**Progress on finding a wanted density among crystals of the Cu3Au type**

We calculate the density of 9 crystals of the Cu3Au type one by one with PBE in the unnamed plane-wave code until one reaches 8.6 g/cm³ within 0.3 g/cm³. For every candidate, the mean atomic mass is known in advance. The table lists it.

| candidate | mean atomic mass (u) |
|---|---|
| Hf3Ti | 145.83 |
| FeC3 | 22.97 |
| Na3Ti | 29.21 |
| WSn3 | 134.99 |
| Fe3I | 73.61 |
| RePb3 | 201.95 |
| Cu3Re | 94.21 |
| Mo3H | 72.21 |
| Mn3Ag | 68.17 |

For crystals of the Cu3Au type, earlier results show that the density mostly rises with the mean atomic mass, with a higher mean atomic mass giving a higher density. This steers the search. First we calculate WSn3 and obtain 10.1 g/cm³. To bring the value down, we take Cu3Re, a crystal with a lower mean atomic mass of 94.21 u. The result is 12.2 g/cm³. For Cu3Re, the value moves the wrong way despite its mean atomic mass. So mean atomic mass is not the only factor, and the search continues. We are above the target and move to a lower mean atomic mass: Na3Ti, at 29.21 u, yields 1.7 g/cm³. By linear estimate from the last two results, the target lies near a mean atomic mass of 71.92 u. The closest remaining candidate, Mo3H at 72.21 u, gives 8.8 g/cm³. This is the crystal in question, and the search ends after four runs.